Which of 10 crystals of space group P4mm that contain germanium has a basal-plane Drude plasma energy of 3.2 eV, within 0.1 eV? We calculated the basal-plane Drude plasma energy for one candidate at a time with PBEsol in the unnamed plane-wave code. Previous calculations provide the volume per atom for every candidate, listed below.

```
candidate   volume per atom (Å³)
TaV2MoGe2                 14.597
Ni2Ir2SiGe                12.598
TiIrRuGe                  14.187
TiMoGe2                   15.200
Ti2V2SiGe                 14.354
WMoSi3Ge                  13.693
TiTaV2Ge2                 14.769
VWSi3Ge                   13.343
Ni2Pd2SiGe                12.849
Ni2Pt2SiGe                12.972
```

For crystals of space group P4mm that contain germanium, earlier results show that a larger volume per atom mostly goes with a higher basal-plane Drude plasma energy. The choice of candidate follows this.

Starting with TiIrRuGe, we obtain 4.2 eV. The result is above the target, so we moved to VWSi3Ge, whose volume per atom is smaller at 13.343 Å³. It gives 3.8 eV. The value is too high, so the next candidate, Ni2Pd2SiGe, has a smaller volume per atom (12.849 Å³). It yields 3.5 eV. That is too high, so next is a crystal with a smaller volume per atom: Ni2Ir2SiGe, at 12.598 Å³. It gives 3.3 eV. This is the crystal sought, so the search ends here.